This section looks for the pressure at which the maximum zone-centre phonon frequency without LO shift of SiS2 (P3_221) comes to 577.56 cm⁻¹ (to within 1.00 cm⁻¹). The calculations use HSE06 in the unnamed plane-wave code. The choice of settings is limited to 0, 1.5, 3 and 4.5 GPa, and no further values can be calculated.

At 1.5 GPa, the starting point, the result is 562.86 cm⁻¹.

This is below the target. With only one result, the direction is not yet known, so a second run at 0 GPa is needed. It yields 554.00 cm⁻¹.

A linear estimate from the last two runs puts the target at roughly 4.0 GPa. We therefore run at 4.5 GPa, the closest available setting, and obtain 577.18 cm⁻¹.

The value lies inside the tolerance, so the search finishes with three runs.